Which of 10 crystals of space group Pnma has a transverse speed of sound of 2.385 km/s, within 0.090 km/s? The transverse speed of sound is calculated with PBEsol in the unnamed plane-wave code, one candidate at a time. Known values of the mean nearest-neighbour distance, from earlier calculations, for each candidate:

| candidate | mean nearest-neighbour distance (Å) |
|---|---|
| AgSbSe | 2.587 |
| NaMgF3 | 2.048 |
| IrGe | 2.482 |
| CsSnCl3 | 2.825 |
| Bi2SeS2 | 2.699 |
| ThSi | 2.803 |
| NiSi | 2.263 |
| LaInSe3 | 2.752 |
| PdSi | 2.429 |
| PtSi | 2.421 |

For crystals of space group Pnma, a larger mean nearest-neighbour distance has mostly gone with a lower transverse speed of sound in earlier results. The choice is guided by that.

With AgSbSe as the starting point, the result is 1.380 km/s.

Below target, so the search moves to a smaller mean nearest-neighbour distance: NiSi at 2.263 Å gives 3.744 km/s.

Drawing a straight line through the last two points suggests a mean nearest-neighbour distance of roughly 2.449 Å, so PdSi (2.429 Å) is next. It gives 2.954 km/s.

Linear estimate: a mean nearest-neighbour distance near 2.549 Å. The closest remaining candidate is IrGe at 2.482 Å, which yields 2.109 km/s.

Between 2.429 Å and 2.482 Å is where the mean nearest-neighbour distance of the wanted crystal should lie, judging by the results so far and the rule used for the search. No untried candidate lies in that range, so the search ends without a result. The closest value, 2.109 km/s, belongs to IrGe.